# Locating a crystal of a given longitudinal speed of sound among crystals that contain titanium

Which of 12 crystals that contain titanium reaches a longitudinal speed of sound of 5.739 km/s within 0.100 km/s? We answer this by calculating each candidate in turn with PET-MAD-S 1.6 in UPET.

The following table collects the volume per atom of the candidates, taken from earlier calculations.

<table>
<tr><th>candidate</th><th>structure</th><th>volume per atom (Å³)</th></tr>
<tr><td>Ti2GaC</td><td>R-3m</td><td>13.6</td></tr>
<tr><td>Ti2Nb2CN3</td><td>I4/mmm</td><td>10.4</td></tr>
<tr><td>Ti2SiGe</td><td>C2/m</td><td>15.2</td></tr>
<tr><td>ZrTi2NbSi8</td><td>Amm2</td><td>14.9</td></tr>
<tr><td>TiNb2Si6</td><td>C222</td><td>14.3</td></tr>
<tr><td>TiWN2</td><td>Pmm2</td><td>9.9</td></tr>
<tr><td>Ti2ZnSi</td><td>Pmmm</td><td>14.8</td></tr>
<tr><td>TiSnO3</td><td>P2_1/m</td><td>14.6</td></tr>
<tr><td>HfTiSe4</td><td>Pc</td><td>21.7</td></tr>
<tr><td>Ti2AlCu</td><td>P2_1/m</td><td>15.2</td></tr>
<tr><td>ZrHfTi2Si2Ge2</td><td>Pm</td><td>16.7</td></tr>
<tr><td>TiTa2CN2</td><td>P-6m2</td><td>10.6</td></tr>
</table>

The choice follows a trend in earlier results for crystals that contain titanium: a larger volume per atom usually comes with a lower longitudinal speed of sound.

The search starts with Ti2AlCu and yields 5.898 km/s.

The result exceeds the target. We therefore pick ZrHfTi2Si2Ge2, whose volume per atom is larger at 16.7 Å³, and obtain 5.741 km/s.

That matches the target of 5.739 km/s, and the search stops after two runs.